The workflow calculates the maximum gap near the Fermi level of 8 zinc-doped crystals, one at a time. It stops when a result lies within 0.2 eV of 2.5 eV. The calculations use PBEsol in VASP 6.6.1. Earlier calculations give the change in volume per atom for every candidate. They are listed below.

```
candidate	crystal structure	defect	change in volume (%)
MgTiBi2S6	R3	Zn-doped, cell of 30 atoms	-3.45
LiNbO3	R3c	Zn-doped, cell of 40 atoms	-0.22
Li3TaO4	I-43m	Zn-doped, cell of 32 atoms	1.05
Al3Ga2InP6	Pm	Zn-doped, cell of 24 atoms	-0.31
Ag2CO3	P2_1/m	Zn-doped, cell of 36 atoms	-0.48
BeO	P4_2/mnm	Zn-doped, cell of 32 atoms	4.03
BaLiF3	cubic perovskite	Zn-doped, cell of 40 atoms	2.80
GaAl3N4	P3m1	Zn-doped, cell of 32 atoms	0.22
```

Earlier results for zinc-doped crystals show that those with a larger change in volume per atom mostly have a larger maximum gap near the Fermi level. This guides the choice of candidates.

The first calculation is for Zn-doped Al3Ga2InP6. The maximum gap near the Fermi level is 1.3 eV. The result lies below the target. The search moves to a larger change in volume per atom. The next candidate is Zn-doped BaLiF3, with 2.80 %. It yields 6.4 eV. The linear estimate through the last two points is a change in volume per atom of about 0.42 %. No remaining candidate matches it exactly. Zn-doped GaAl3N4 is nearest, at 0.22 %, and gives 3.1 eV. A linear estimate from the last two results points to a change in volume per atom of about -0.25 %. The closest remaining candidate is Zn-doped LiNbO3, with -0.22 %. Its result is 2.8 eV. No crystal meeting the target of 2.5 eV was found. The search rule and the computed results narrow the change in volume per atom to the range from -0.31 % to -0.22 %. None of the candidates not yet computed lies within that range. The closest computed value was 2.8 eV, for Zn-doped LiNbO3.